A work function to order: picking from films with (100) faces

One by one, 11 films with (100) faces can be calculated with PBE in Quantum ESPRESSO 7.5. The question is which of them has a work function of 5.628 eV, within 0.070 eV. Earlier calculations supply one number per candidate, the mean nearest-neighbour distance:

| candidate | crystal structure | film | mean nearest-neighbour distance (Å) |
|---|---|---|---|
| TiNbP2(100) | Imm2 | 5.0 Å | 2.41 |
| B3AsN2(100) | C2/m | 5.4 Å | 1.60 |
| Si5Ge2C(100) | I-4 | 7.9 Å | 2.14 |
| InAg3(100) | I4/mmm | 6.3 Å | 2.94 |
| Ga3In2As3N2(100) | Imm2 | 3.9 Å | 2.23 |
| RbRuMoAs2(100) | I-4m2 | 7.8 Å | 2.71 |
| FeCl2(100) | rutile | 8.9 Å | 2.41 |
| AlNiCu(100) | I4mm | 5.9 Å | 2.44 |
| RuWO4(100) | Cmmm | 13.6 Å | 1.92 |
| RuMoN2(100) | Pnnm | 7.4 Å | 2.01 |
| Zr3Ti2N5(100) | C2/m | 14.2 Å | 2.13 |

The search is guided by earlier results for films with (100) faces, in which a larger mean nearest-neighbour distance usually came with a smaller work function.

The first candidate is AlNiCu(100), with a work function of 4.315 eV.

The value falls short, which calls for a smaller mean nearest-neighbour distance. Next comes RuWO4(100), with 1.92 Å, and it yields 5.625 eV.

The value lies within the tolerance, which makes this crystal the answer to the search.